At which biaxial strain in the (001) plane does Mg3CdSe2S2 (Cmm2) reach a volume per atom of 26.12 Å³, within 0.02 Å³? We answer this with PBE calculations in SIESTA. Any run has to use one of -0.75, 0, +0.75 and +1.5 %.

We start at 0 % and obtain 25.93 Å³. Next comes +0.75 %, chosen because stretching a crystal usually gives it more volume and the value so far is too low. This run gives 26.03 Å³. From a straight line through the two latest results, the target should lie near +1.42 %. The closest setting, +1.5 %, gives 26.12 Å³. The target of 26.12 Å³ is thus met within the tolerance after three runs.